The task is to find a crystal with a surface energy of 1.1 J/m², within 0.1 J/m². There are 12 films that contain indium to choose from. We calculate them one by one with PBEsol in the unnamed code. For each candidate, earlier calculations provide the mean nearest-neighbour distance. The following table collects them.

```
candidate,crystal structure,film,mean nearest-neighbour distance (Å)
AlGaIn3Sb5(11-20),R3m,4.5 Å,2.6982
AlIn2SbP2(100),Imm2,10.5 Å,2.4967
AlInCu2O4(10-10),P-3m1,13.3 Å,1.8806
AlGaInP3(11-20),P3m1,5.9 Å,2.3703
Na2In3AgS6(010),C2/m,11.3 Å,2.5236
YSc2In2N5(100),C2/m,4.7 Å,2.1224
InBiO3(11-20),R3c,11.7 Å,2.1320
In5Sb2P3(100),Imm2,4.3 Å,2.5526
In3AsP2(11-20),P3m1,6.3 Å,2.5467
InTlS2(100),I4/mcm,3.9 Å,2.6594
InP(001),rock salt,16.4 Å,2.6955
AlIn4As3P2(100),I-4m2,6.3 Å,2.5321
```

Among films that contain indium, a larger mean nearest-neighbour distance mostly goes with a lower surface energy. Earlier results show this. It guides our choice.

1. We start with In3AsP2(11-20). The result is 0.7 J/m².
2. This lies below the target. So we move to a smaller mean nearest-neighbour distance. AlGaInP3(11-20) has 2.3703 Å and gives 0.9 J/m².
3. A linear estimate through the two most recent results gives a mean nearest-neighbour distance of about 2.1939 Å. Of the candidates still available, InBiO3(11-20) lies nearest at 2.1320 Å, and its result is 1.0 J/m².

So this is the crystal we were looking for.